Search among crystals of two elements for a target density of states near the Fermi level

The search covers 15 crystals of two elements, with a target density of states near the Fermi level of 0.75 states/eV per atom and a tolerance of 0.02 states/eV per atom. Calculations are made with vdW-DF-cx in Quantum ESPRESSO 7.5, one candidate at a time. Structures relaxed beforehand with PBEsol were used.

The following table gives the mean atomic mass of each candidate, known in advance.

```
candidate  structure  mean atomic mass (u)
NbO2          rutile                    42
NbAs2         I4/mmm                    81
PtSe       NiAs type                   137
Rb3Bi2          C2/c                   135
NbP2          I4/mmm                    52
TaO2          rutile                    71
W3Mo2           C2/m                   149
InP        rock salt                    73
MoN         P6_3/mmc                    55
SiPb3          P-6m2                   162
Ta3W4           I4mm                   183
Ta2W            Fmmm                   182
W4Mo3           I4mm                   146
NbB2          P6/mmm                    38
SiSn3          P-6m2                    96
```

Earlier results for crystals of two elements show that those with a higher mean atomic mass mostly have a higher density of states near the Fermi level. This is used to guide the choice of candidates.

First, W3Mo2 is calculated. Its density of states near the Fermi level is 0.52 states/eV per atom.

This is too low, so a crystal with a higher mean atomic mass is taken next: Ta3W4, with 183 u. It gives 0.75 states/eV per atom.

With two runs made in total, this crystal is identified as the one sought.